Sc2NbVAl4Sb4 (C222), in-plane stress. Want 1.2 GPa, within 0.3 GPa. Will scan biaxial strain in the (010) plane. MACE-MPA-0 calculations in MACE 0.3.16. We can compute at -1.6, -0.8, +0.8 and +1.6 % and at no other settings.

First run at +1.6 %: 2.4 GPa. -0.8 % is next, because more stretching needs more tensile stress and the value so far is too high. It gives -1.4 GPa.

From a straight line through the last two results: about +0.84 %. Nearest setting, +0.8 %, gives 1.3 GPa. This meets the target of 1.2 GPa. Done after three runs.

Table of runs, in order:

\begin{tabular}{lr}
\hline
strain (\%) & in-plane stress (GPa) \\
\hline
1.6 & 2.4 \\
-0.8 & -1.4 \\
0.8 & 1.3 \\
\hline
\end{tabular}